**Search among crystals of space group Cm that contain selenium for a target Young's modulus**

This search looked among 13 crystals of space group Cm that contain selenium for one with a Young's modulus of 35.05 GPa, within 3.00 GPa. Candidates were calculated one after another using PET-OMat-S in UPET. For each candidate, the volume per atom from earlier calculations is given here.

```
candidate      volume per atom (Å³)
MgZnCd2Se4                     27.5
Ge4TeSe2S5                     22.2
Fe3Ni3Se4                      16.6
ZnCdHg3Te4Se                   33.9
PtSn3Se7S                      26.7
Ir3Te5Se                       23.9
Cd6Te3SeS2                     31.6
Ti2FeSeS3                      16.0
Zn6TeSe3S2                     23.3
MgZn3Se4                       24.5
ZnIn2Te3Se                     33.7
MgZn2CdSeS3                    23.2
Mg3Sn2PbSe3S3                  23.4
```

For crystals of space group Cm that contain selenium, earlier results indicated that the Young's modulus is mostly lower where the volume per atom is larger. This was used to pick candidates.

1. First, MgZn2CdSeS3 was calculated, giving 60.77 GPa.
2. The result was above the target, and the next candidate was chosen with a larger volume per atom. This was MgZnCd2Se4 (27.5 Å³), which gave 47.61 GPa.
3. A linear estimate from the last two results placed the target near a volume per atom of 31.6 Å³. The closest remaining candidate was Cd6Te3SeS2, at 31.6 Å³, which gave 38.22 GPa.
4. The straight line through the two latest results met the target at a volume per atom of about 33.0 Å³, and ZnIn2Te3Se, at 33.7 Å³, was the nearest candidate left. It gave 36.71 GPa.

This crystal met the target of 35.05 GPa and was therefore the one sought.